Which of 11 crystals of space group Pmn2_1 has a minimum direct gap of 6.22 eV, within 0.10 eV? To find out, we calculate the minimum direct gap with LDA in SIESTA, one candidate at a time. The table below lists the volume per atom for each candidate, taken from earlier calculations.

| candidate | volume per atom (Å³) |
|---|---|
| MgCd2S3 | 23.5 |
| MgPb2S3 | 23.5 |
| Mg2GaAgSe4 | 25.1 |
| Sn2SeS | 24.5 |
| MgSnTeS | 25.6 |
| Li3PO4 | 9.3 |
| TaNbO5 | 13.5 |
| Cu2HgSiTe4 | 27.0 |
| MgZn2S3 | 20.0 |
| MgHg2S3 | 23.8 |
| HfTiO4 | 18.1 |

For crystals of space group Pmn2_1, earlier results show that the volume per atom and the minimum direct gap mostly move in opposite directions, so that a larger volume per atom goes with a smaller minimum direct gap. We used this trend to pick the next candidate. We start with HfTiO4. Its minimum direct gap is 3.51 eV. This is too low, so we next take a crystal with a smaller volume per atom: Li3PO4, whose volume per atom is 9.3 Å³. It gives 6.28 eV. So this is the crystal that was sought, and the search ends at this point.